At which strain along [110] under uniaxial stress does the volume per atom of GaAlP2 (P-4m2) come to 19.94 Å³, within 0.01 Å³? This is determined by calculations with LDA in SIESTA 5.4.2. The available settings are limited to -2.25, -1.5, -0.75 and 0 %, and no runs are possible in between.

At 0 %, the first calculation yields 20.04 Å³.
Status: the value is too high. It is known that stretching a crystal usually gives it more volume. Setting −1.5 % lies on the side this indicates, and its result is 19.93 Å³.
This agrees with the target within tolerance, which ends the search.